Ionisation energy across a set of films with (100) faces that contain oxygen

The aim is to find, among 14 films with (100) faces that contain oxygen, one with an ionisation energy of 6.2 eV within 0.1 eV. Candidates are calculated one after the other with PBEsol in VASP. Earlier calculations give the band gap for every candidate, as shown in the following table.

```
candidate         crystal structure                    film  band gap (eV)
GeO2(100)                  P4_32_12                   5.0 Å          3.418
MgZn2O3(100)                 Cmc2_1                  14.6 Å          1.719
HfO2(100)                    rutile                   7.2 Å          3.776
TiSiO4(100)                  Pmn2_1                   4.2 Å          0.535
GaInO3(100)                    C2/m                   6.4 Å          1.971
TiWO5(100)                   Pmn2_1                   9.4 Å          0.969
Ta3P3S2O13(100)                   –  10 Å, S at the surface          1.432
CsRbO2(100)                    Imm2                   6.3 Å          0.713
Mg2SnO4(100)                   Pbam                   7.8 Å          1.740
HfTiO4(100)                    P2_1                  14.6 Å          2.289
CuBiSeO(100)                 P4/nmm                   3.9 Å          0.429
ThHfAg2P2O2(100)                  –  8 Å, Hf at the surface          0.230
MgSiO3(100)                    Pnma                   9.9 Å          3.467
Ga2O3(100)                     C2/m                  11.9 Å          2.196
```

Since earlier results for films with (100) faces that contain oxygen mostly pair a larger band gap with a higher ionisation energy, the candidates are chosen accordingly. The search begins with GeO2(100). Its ionisation energy is 8.5 eV. Being above the target, this calls for a smaller band gap. MgZn2O3(100), at 1.719 eV, gives 6.4 eV. Joining the last two results by a straight line gives about 1.557 eV as the band gap for the target. Ta3P3S2O13(100), with 1.432 eV, is nearest among those left and gives 6.2 eV. With a result inside the tolerance, this is the crystal sought, found after three runs.